## Determination of the pressure that gives IrO2 (rutile) a prescribed lattice parameter c

The question considered here is at which pressure the lattice parameter c of IrO2 (rutile) reaches 3.1297 Å, to within 0.0009 Å. It is answered by calculations with LDA in Quantum ESPRESSO 7.5. Calculations can be performed only at the following settings: 0, 3, 6, 9 and 12 GPa.

The search begins at 9 GPa, where the value obtained is 3.1260 Å. The next run uses 3 GPa and gives 3.1349 Å. This setting was chosen because the value so far was too low, and pressure usually shortens the lattice parameters. Drawing a straight line through the two most recent results, one expects the target at roughly 6.5 GPa. At 6 GPa, the nearest setting to this, the value is 3.1303 Å. The deviation from the target is within the tolerance, and the search ends here.